The aim is the shear strain between [1-100] and [0001] that brings the mean nearest-neighbour distance of Ag3Bi2SbSe6 (P-3m1) to 2.852 Å, within 0.003 Å. Calculations with PBE in VASP answer this. Calculations are available only at 0, +1.2, +2.4 and +3.6 %.

The calculation at 0 % comes first and gives 2.897 Å.

The first run, at the limit of the available settings, gave too high a value. Only the settings on one side are left, and +2.4 % is tried next: 2.852 Å. This lies within tolerance, so the search stops after two runs.